This part concerns ZnFeCoSi (F-43m). Using BLYP calculations in VASP, I search for the pressure at which its mean nearest-neighbour distance is 2.53 Å, give or take 0.01 Å. Runs are possible only at 0, 3, 6 and 9 GPa, so the answer has to come from these settings.

At 0 GPa I get 2.55 Å. The value so far was too high. Since pressure usually brings the atoms closer together, I moved to 6 GPa, on the side this points to, and obtained 2.51 Å.

Drawing a straight line through the last two results, I estimate the target at roughly 3.0 GPa. I ran the closest available setting, 3 GPa, and got 2.53 Å. With that, the target of 2.53 Å is met within the tolerance, after three runs in total.